### Which of the crystals that contain germanium has the wanted density

PBE calculations in the unnamed plane-wave code are used to find, among 10 crystals that contain germanium, one with a density of 5.7 g/cm³. A result within 0.2 g/cm³ counts as a match. Candidates are calculated one by one.

For all candidates, the mean atomic mass is known in advance. It is listed here.

```
candidate	mean atomic mass (u)
GeBi2 (rutile)	163.53
CaGeF4 (Immm)	31.45
Ge3Sn2 (P-3m1)	91.06
Na3YbGeSe (P4mm)	65.60
Ge2Sb2Te (P-3m1)	103.28
ZnGe3 (P-6m2)	70.82
Mg2Ge2N (P4/mmm)	41.58
NiGe (Pnma)	65.66
TaRuGe3 (Cmmm)	99.98
CoSiGe3 (P4/mmm)	60.98
```

The choice is guided by earlier results for crystals that contain germanium. In these, a higher mean atomic mass mostly comes with a higher density. First candidate: TaRuGe3, with a density of 8.9 g/cm³. Too high. Mg2Ge2N is chosen next for its lower mean atomic mass of 41.58 u. The result is 3.1 g/cm³. The last two points, joined by a straight line, reach the target near a mean atomic mass of 67.76 u. NiGe is the nearest candidate left (65.66 u). It gives 7.9 g/cm³. By a straight line through the last two results, the target lies at a mean atomic mass of about 54.62 u. Among those not yet calculated, CoSiGe3 is closest, with 60.98 u. Its result is 5.8 g/cm³. This crystal is the match. The search took four runs.